**Worked exercise: setting the Drude plasma energy of NbB2 (P6/mmm) through the strain along [11-20] under uniaxial stress**

The exercise asked at which strain along [11-20] under uniaxial stress the Drude plasma energy of NbB2 (P6/mmm) reached 8.50 eV, within 0.02 eV. Calculations with r2SCAN in the unnamed plane-wave code were used to answer it. Runs could be carried out only at -2, -1, 0, +1 and +2 %, so the search was restricted to these settings.

The search started with a run at 0 %, which gave 8.65 eV.

The value was too high. Since one run could not tell us the direction, we tried +1 % next and obtained 8.51 eV.

With the result inside the tolerance around the target of 8.50 eV, the search finished after two runs.